# Finding the biaxial strain in its plane that gives ZnCl2 (single layer) the ionisation energy we want

The question here is at which biaxial strain in its plane the ionisation energy of ZnCl2 (single layer) reaches 8.270 eV, within 0.010 eV. We'll answer it with r2SCAN+D3(BJ) calculations in GPAW. Keep in mind that the choices are -2, -1, 0, +1 and +2 %. We can't do a run at any other setting.

Our first run is at 0 %, and it comes out at 8.151 eV. We're under the target. To see which way things go, we try +2 %, and that gives 8.275 eV. That's within the tolerance of the target, so we can stop here. To hit 8.270 eV exactly, interpolation between the runs suggests about +1.92 %.